**A hunt through crystals of space group I-4m2 for a target band gap**

Which of 10 crystals of space group I-4m2 has a band gap of 2.6 eV, within 0.2 eV? To find out, we calculate the band gap with GLLB-SC in GPAW, one candidate at a time. The crystal structures were relaxed beforehand with r2SCAN, a different method from the one used for these values. What we already know is the mean atomic mass of each crystal:

\begin{tabular}{lr}
\hline
candidate & mean atomic mass (u) \\
\hline
Al2InSb3 & 89.0 \\
Al2GaP3 & 36.1 \\
Al2GaSb3 & 81.5 \\
Al2GaAs3 & 58.1 \\
ZrHfO4 & 55.6 \\
ZnCd2Se3 & 87.9 \\
Y2VPO8 & 32.3 \\
Li2MgZrO4 & 24.2 \\
SiGe5 & 65.2 \\
Si2Sn & 58.3 \\
\hline
\end{tabular}

Earlier results for crystals of space group I-4m2 offer a useful guide: those with a higher mean atomic mass mostly have a smaller band gap. The first candidate is Si2Sn, with a band gap of 0.6 eV. Since the value falls short, we look for a lower mean atomic mass and choose Al2GaP3, with 36.1 u. Its result is 2.7 eV. This crystal fits the target of 2.6 eV, and the search ends here.